Which of 9 crystals that contain silicon has a band gap of 6.2 eV, within 0.2 eV? To find out, we calculate the band gap with HSE06@PBE in GPAW 26.7.0, one candidate at a time. The structures themselves come from an earlier relaxation with r2SCAN, not from the method used for the properties. For each candidate we already know the mean atomic mass, as the following table shows.

```
candidate    structure  mean atomic mass (u)
SiGe        I2_12_12_1                 50.36
Si2GeSnO8         Imm2                 31.29
Na2Si2O5          Ccc2                 20.24
HfSiC2          P6_3mc                 57.65
SnSiO4              Cc                 35.13
MgSiGeSnN4          Pm                 37.47
SnSiO4            Pmmm                 35.13
SiSnC2           P-4m2                 42.70
MgSiO3             R3c                 20.08
```

To choose among the candidates, we relied on a trend seen in earlier results for crystals that contain silicon: a higher mean atomic mass mostly goes with a smaller band gap.

We begin the search with SnSiO4 (Cc) and obtain a band gap of 4.9 eV. This is too low, so we next take a crystal with a lower mean atomic mass: Si2GeSnO8, whose mean atomic mass is 31.29 u. It gives 4.6 eV. Against the rule of thumb, Si2GeSnO8 takes us further from the target. The mean atomic mass is clearly not the whole story, but the search goes on. Since we are below the target, we look for a lower mean atomic mass. For Na2Si2O5 it is 20.24 u, and the result is 6.3 eV. This crystal is therefore the one we set out to find, with 6.2 eV as the target, and no further candidates needed checking.